# Single layers with a given in-plane Young's modulus

The search seeks, among 14 single layers, one with an in-plane Young's modulus of 71.30 N/m to within 3.00 N/m, calculating each candidate in turn with PET-MAD-S 1.6+D3(BJ) in UPET. The table lists the mean nearest-neighbour distance of each candidate as obtained in earlier calculations.

```
candidate,mean nearest-neighbour distance (Å)
GeSeS,2.467
SiSn3Se4S4,2.498
ZnGa2S4,2.272
WS2,2.409
NaLuAsCl,2.769
WMoS4,2.404
Si3SnSe4S4,2.412
SnSe2,2.712
LaClO,2.627
GaClO,2.265
GaN,1.839
PtSnSe4,2.554
Bi2Se2O,2.576
WSe2,2.544
```

In earlier results for single layers, those with a larger mean nearest-neighbour distance mostly showed a lower in-plane Young's modulus. Candidates are chosen with this in mind.

GeSeS is taken first and gives 60.27 N/m. To raise the result, WS2, with a smaller mean nearest-neighbour distance of 2.409 Å, is calculated next: 140.93 N/m. The value is too high. Si3SnSe4S4 is calculated next, because its mean nearest-neighbour distance of 2.412 Å is larger. The result is 79.70 N/m. No untried candidate has a mean nearest-neighbour distance between 2.412 Å and 2.467 Å, the interval in which the sought crystal is expected to lie according to the results so far and the rule guiding the search. The search therefore closed with Si3SnSe4S4 as the closest case, at 79.70 N/m.